Finding the biaxial strain in the (0001) plane that gives WS2 (P6_3/mmc) a chosen strain normal to the plane

At which biaxial strain in the (0001) plane does the strain normal to the plane of WS2 (P6_3/mmc) reach 0.31 %, within 0.07 %? Calculations with PBE+D3(BJ) in GPAW answer this. Calculations are available only at the following settings: -2, -1, +1 and +2 %.

The search begins at +1 %, where the result is −0.32 %. The value so far is too low. Since a crystal that is stretched in a plane usually gets thinner across it, the next setting should lie on the side this indicates, so we try −2 %. It gives 0.67 %. From a straight line through the two most recent results, the target lies at about −0.9 %. So the next run is at −1 %, the nearest available setting. It gives 0.33 %. This is within the tolerance of the target, so the search ends here.

For reference, the runs described above are collected in the following table, in the order they were carried out.

```
strain (%)  normal strain (%)
1                       −0.32
−2                       0.67
−1                       0.33
```